Searching among crystals of space group I4mm for a given maximum atomic spin moment

Which of 12 crystals of space group I4mm has a maximum atomic spin moment of 2.9 μB, within 0.2 μB? The maximum atomic spin moment is calculated with PBE in FLEUR, one candidate at a time.

Earlier calculations provide the following density of states near the Fermi level for the candidates.

```
candidate,DOS within 0.2 eV of the Fermi level (states/eV per atom)
LaSmCuO4,0.8
AlCoNi,1.4
MnCoPd,1.1
CoPdPt,1.0
FeCoPd,0.9
CoCuPt,0.9
CoNiPd,1.1
FeNi3Pt,1.3
NiCuRh,1.4
CoNiPt,1.2
SmCuBiO4,0.7
SmYCuO4,0.8
```

Earlier results for crystals of space group I4mm show that those with a higher density of states near the Fermi level mostly have a smaller maximum atomic spin moment. This guides the choice.

For the first candidate, CoNiPd, the calculated maximum atomic spin moment is 1.9 μB.

To raise the value, a candidate with a lower density of states near the Fermi level is taken: FeCoPd, at 0.9 states/eV per atom. The result is 2.9 μB.

The search is complete. This crystal is the one that was looked for.